At which strain along [111] under uniaxial stress does In4AsN3 (P-43m) have a volume per atom of 18.951 Å³, within 0.010 Å³? Calculations with PBE in Quantum ESPRESSO provide the answer. It is worth keeping in mind that the runs are limited to a fixed set of settings, namely 0, +0.75, +1.5 and +2.25 %.

A first calculation at +1.5 % yields 19.012 Å³. Our current result is too high. We know from physics that stretching a crystal usually gives it more volume. This points to 0 % as the next setting, and the calculation gives 18.881 Å³. A straight line through the last two runs reaches the target at about +0.80 %. The nearest setting available is +0.75 %, which gives 18.946 Å³. This agrees with the target within the tolerance, which concludes the search.